**Mg2Zn5O7 (R3m): setting the lattice parameter c by pressure**

The question is which pressure brings the lattice parameter c of Mg2Zn5O7 (R3m) to 53.075 Å, within 0.090 Å. Calculations with PET-OMAD-S+D3(BJ) in UPET 0.3.1 answer it. Runs are possible only at 0, 4, 8, 12 and 16 GPa.

Run one is at 0 GPa. It gives 54.810 Å. So far the result is too high. Since pressure usually shortens the lattice parameters, the next setting is 8 GPa. It gave 53.857 Å. A straight line through the last two results points to roughly 14.6 GPa. The next run uses 16 GPa, the nearest setting. It yields 53.070 Å. The value falls inside the tolerance. The search took three runs in all.

The runs are collected below. They are listed in the order they were carried out.

| pressure (GPa) | c (Å) |
|---|---|
| 0 | 54.810 |
| 8 | 53.857 |
| 16 | 53.070 |